### Identification of a crystal with a given Debye temperature among crystals of four elements

The question addressed was which of 11 crystals of four elements attains a Debye temperature of 595.99 K, within 20.00 K. The Debye temperature was calculated successively for single candidates, using PET-MAD-S 1.6 with UPET. From earlier calculations, the following values of mean nearest-neighbour distance are available for the candidates.

| candidate | mean nearest-neighbour distance (Å) |
|---|---|
| AlGaInP3 (I4mm) | 2.443 |
| In4SbP2N (Cm) | 2.405 |
| GaIn3Sb3P (Pmm2) | 2.686 |
| TlCuSeS (Pmm2) | 2.408 |
| TaWMoSi6 (Fmm2) | 2.605 |
| YScInN3 (P3m1) | 2.318 |
| Cd5Te2Se2S (R3m) | 2.672 |
| ZrHfNb2N4 (Pmm2) | 2.229 |
| PdRuSiGe (P2_1) | 2.471 |
| AlGaCu2Te4 (I-4) | 2.595 |
| Sr3CaHg2Sn2 (P-4m2) | 3.412 |

Earlier results for crystals of four elements show that those with a larger mean nearest-neighbour distance mostly have a lower Debye temperature. This is used to guide the choice of candidates.

A first calculation for ZrHfNb2N4 gave 636.32 K. Since the last result was too high, a candidate with a larger mean nearest-neighbour distance was taken. For YScInN3 (2.318 Å), 579.93 K was obtained. The target of 595.99 K is thus met within the tolerance, and the search is concluded after two runs.